**Matching a target volume per atom in TiAl2 (Cmmm) by varying the strain along [010] under uniaxial stress**

For TiAl2 (Cmmm), the aim is a volume per atom of 15.103 Å³ within 0.010 Å³. The strain along [010] under uniaxial stress is varied, and each setting is calculated with LDA in VASP. The available settings for this search are -1, 0, +1 and +2 %, so the answer has to be taken from these alone.

At +2 %, the starting point, the result is 15.350 Å³.

With the value too high, the choice of the next setting follows from the fact that stretching a crystal usually gives it more volume. Accordingly, 0 % is tried next, and it yields 15.180 Å³.

Based on a linear estimate through the last two runs, the target should lie at about -0.9 %. At -1 %, the nearest available setting, the result is 15.101 Å³.

The search is therefore complete after three runs.